**Finding the biaxial strain in the (001) plane that gives Ba3SnS5 (I4/mcm) a specified mean nearest-neighbour distance**

The task is to find the biaxial strain in the (001) plane at which the mean nearest-neighbour distance of Ba3SnS5 (I4/mcm) reaches 2.7347 Å, within 0.0002 Å. This is answered by calculations with PBEsol in VASP. Only the settings 0, +1, +2 and +3 % are available for the runs.

At +3 %, the first calculation yields 2.7354 Å.

The result so far is too high, and since stretching a crystal usually moves its atoms apart, the setting +2 % is the appropriate next step. It gives 2.7348 Å. The result agrees with the target of 2.7347 Å within the tolerance, so the search is complete after two runs.